At what biaxial strain in the (001) plane does the volume per atom of GaInN2 (P-4m2) reach 13.37 Å³, to within 0.01 Å³? We answer this with calculations using PBE+D4 in VASP. We can carry out runs at -0.5, 0, +0.5 and +1 % and at no other settings.

At 0 %, the starting point, the result is 13.42 Å³. So far the value is too high. Physics gives a clear hint here: stretching a crystal usually gives it more volume. Following that hint, we move to -0.5 % and obtain 13.36 Å³. This is within the tolerance, and the search ends here after two runs. For exactly 13.37 Å³, interpolation between the runs suggests a setting of about -0.417 %.